We have 8 crystals of space group R3m. We want one whose effective electron mass is 0.38 mₑ, give or take 0.01 mₑ. The effective electron mass comes from r2SCAN calculations in the unnamed code, one crystal after another. The structures used here come from an earlier relaxation with PBE.

From earlier calculations, the minimum direct gap of each candidate is known:

| candidate | minimum direct gap (eV) |
|---|---|
| Al5Sb2P3 | 0.81 |
| Cd5Te4Se | 0.79 |
| Zn2Al2CdO6 | 1.06 |
| Zn2Ga2CdO6 | 0.75 |
| Al3GaInAs5 | 0.77 |
| Zn2In2CdO6 | 0.80 |
| AlInP2 | 1.67 |
| ScInCdO4 | 1.64 |

In crystals of space group R3m, minimum direct gap and effective electron mass mostly rise together: a larger minimum direct gap goes with a larger effective electron mass. Earlier results show this, and we use it here. First candidate: Zn2Al2CdO6. Result: 0.34 mₑ. This is too low. So the next crystal should have a larger minimum direct gap. We take ScInCdO4, with minimum direct gap 1.64 eV. It gives 0.27 mₑ. ScInCdO4 breaks the rule of thumb. Its result moved away from the target. Clearly minimum direct gap is not the only factor. We go on. Since the result is too low, we choose a crystal with a larger minimum direct gap. This is AlInP2, at 1.67 eV. Its result is 0.38 mₑ. This crystal meets the target of 0.38 mₑ. The search ends after three runs.